# Finding the pressure that gives ScCu3Se3 (R-3) its desired lattice parameter a

Calculations with r2SCAN, performed in VASP, are used to locate the pressure at which ScCu3Se3 (R-3) has a lattice parameter a of 6.5712 Å, within 0.0200 Å. Calculations are available only at the following settings: 0, 5, 10 and 15 GPa.

At 0 GPa, the starting point, the calculation returns 6.8178 Å. It is well established that pressure usually shortens the lattice parameters. As the current result was too high, the setting 10 GPa was the sensible next choice, and it returned 6.5663 Å.

This meets the target within the tolerance, and two runs were needed in all. Between the runs, the value should pass through exactly 6.5712 Å at approximately 9.81 GPa.